The question addressed here is at which biaxial strain in the (010) plane the volume per atom of WMo3S8 (Pmm2) comes to 17.9 Å³ within 0.1 Å³. Calculations with PBE+D3(BJ) in VASP 6.6.1 provide the answer. Runs can be carried out at -3, -1.5, 0, +1.5 and +3 %, and at no other setting.

The first run, at 0 %, gives 17.3 Å³. It is known that stretching a crystal usually gives it more volume. As the result so far is too low, the search moves to +3 %, where the value is 18.2 Å³. The last two runs, joined by a straight line, point to roughly +2.0 %. At +1.5 %, the closest setting that can be used, the result is 17.7 Å³. Between the neighbouring settings +1.5 % and +3 % the result passes the target of 17.9 Å³, yet neither value is within the tolerance. The best available approximation is +1.5 %, which gives 17.7 Å³. Linear interpolation places the target at roughly +2.1 %.